Matching a wanted formation energy across crystals that contain zinc

The task: find one of 9 crystals that contain zinc whose formation energy is -1.55 eV/atom, within 0.05 eV/atom. We calculate candidates one by one with PBE in VASP.

The table below shows the volume per atom for each candidate, taken from earlier calculations.

```
candidate   structure  volume per atom (Å³)
MgZnTe2O8          P2                  11.6
Sm2Zn2Co15       R-3m                  13.1
ZnCdC2O6          R-3                  10.9
MgZn2O3          Imm2                  12.3
ZnPb2Cl6       I4/mmm                  24.9
MgZn6CdO8          Pm                  12.9
HgZnTe2        P6_3mc                  33.1
Zn3TeSeS           Cm                  24.2
MgZn3HgTe5        R3m                  31.9
```

Earlier results for crystals that contain zinc show that those with a larger volume per atom mostly have a higher formation energy. We use this to guide the choice.

Candidate one is MgZn2O3. The calculation gives -1.84 eV/atom. We need a higher value, so we move to a larger volume per atom. MgZn6CdO8 has 12.9 Å³ and gives -1.52 eV/atom. This crystal meets the target. No further calculation is needed.